The question is which of 14 films that contain zinc has an ionisation energy of 5.39 eV, within 0.09 eV. The ionisation energy is calculated for one candidate at a time with PBEsol in the unnamed plane-wave code.

The following table shows the band gap for each candidate. The values come from earlier calculations.

<table>
<tr><th>candidate</th><th>crystal structure</th><th>film</th><th>band gap (eV)</th></tr>
<tr><td>Mg5Zn2O7(001)</td><td>C2/m</td><td>13.2 Å</td><td>2.0</td></tr>
<tr><td>MgZnHgTe3(11-20)</td><td>P3m1</td><td>4.5 Å</td><td>2.1</td></tr>
<tr><td>Sr2ZnBiP(010)</td><td>P2_1/m</td><td>6.7 Å</td><td>0.7</td></tr>
<tr><td>ZnSnAsP(010)</td><td>Cc</td><td>4.1 Å</td><td>0.9</td></tr>
<tr><td>MgZn3O4(11-20)</td><td>R3m</td><td>6.4 Å</td><td>1.7</td></tr>
<tr><td>Zn4CdS5(11-20)</td><td>R3m</td><td>7.7 Å</td><td>2.2</td></tr>
<tr><td>Zn2Cd2HgS5(11-20)</td><td>R3m</td><td>8.0 Å</td><td>1.7</td></tr>
<tr><td>MgZn2CdS4(11-20)</td><td>P3m1</td><td>9.8 Å</td><td>2.3</td></tr>
<tr><td>ZnTe(110)</td><td>zinc blende</td><td>8.6 Å</td><td>1.9</td></tr>
<tr><td>ZnCdSe2(11-20)</td><td>R3m</td><td>4.1 Å</td><td>2.1</td></tr>
<tr><td>MgZnTe2(110)</td><td>I-42d</td><td>15.5 Å</td><td>2.0</td></tr>
<tr><td>Zn2Hg3Te4Se(11-20)</td><td>R3m</td><td>4.4 Å</td><td>1.7</td></tr>
<tr><td>Sr2ZnAsP(100)</td><td>Cmc2_1</td><td>4.2 Å</td><td>0.4</td></tr>
<tr><td>ZnSnTeSe(11-20)</td><td>R3m</td><td>8.1 Å</td><td>1.0</td></tr>
</table>

Among films that contain zinc, a larger band gap mostly goes with a higher ionisation energy. This rule comes from earlier results. It is used to pick the next candidate.

The search starts with MgZn2CdS4(11-20). The result is 6.00 eV.

The value is too high. The search moves to a smaller band gap. For ZnTe(110), with 1.9 eV, the result is 5.18 eV.

This is below the target. The next candidate should have a larger band gap. The choice is Mg5Zn2O7(001) (2.0 eV), which gives 4.53 eV.

The result for Mg5Zn2O7(001) moved away from the target. This runs against the rule of thumb. So the band gap is not all that counts. The search goes on. A result that is too low calls for a larger band gap. The candidate MgZnHgTe3(11-20) has 2.1 eV. It yields 5.41 eV.

This result meets the target of 5.39 eV. The search ends with this crystal.